## Finding the biaxial strain in the (100) plane that gives Al3Ga3Sb4As2 (Cm) the wanted volume per atom

This search looks for the biaxial strain in the (100) plane that gives Al3Ga3Sb4As2 (Cm) a volume per atom of 25.985 Å³, within 0.060 Å³. All runs use PBEsol in GPAW. The available settings are -2.4, -1.6, -0.8 and 0 %, and no others can be run.

The first run, at 0 %, gives 26.715 Å³. So far the result is too high. The physics helps here: stretching a crystal usually gives it more volume. Following that, we go to −1.6 %, which gives 26.144 Å³. A linear estimate from the last two runs gives about −2.05 %. The nearest setting we can use is −2.4 %, and it gives 25.868 Å³. No setting hits the target here. −2.4 % and −1.6 % sit next to each other and their results bracket 25.985 Å³, yet both miss the tolerance. The nearest one is −2.4 %, at 25.868 Å³, and interpolating linearly between them puts the target at roughly −2.06 %.